# Screening of crystals that contain oxygen for a given band gap

Which of 8 crystals that contain oxygen has a band gap of 5.7 eV, within 0.2 eV? Candidates are run in turn with PBE in the unnamed plane-wave code.

The shortest interatomic distance of each candidate is known from earlier calculations and is listed below.

```
candidate                  shortest distance (Å)
TeO2 (fluorite)                            2.332
SiO2 (P3_221)                              1.626
CoO (rock salt)                            2.123
ZrSiO4 (I4_1/amd)                          1.639
HgO (zinc blende)                          2.292
WO3 (P4/nmm)                               1.752
PbTiO3 (cubic perovskite)                  1.983
LiCrO2 (R-3m)                              2.010
```

Earlier results for crystals that contain oxygen show that those with a larger shortest interatomic distance mostly have a smaller band gap. This guides the choice of candidates.

Starting with HgO, the calculated band gap is 0.0 eV.

The result is too low. SiO2, with a smaller shortest interatomic distance (1.626 Å), follows and gives 5.7 eV.

That matches the target of 5.7 eV, so this crystal is the one sought. The search is complete after two runs.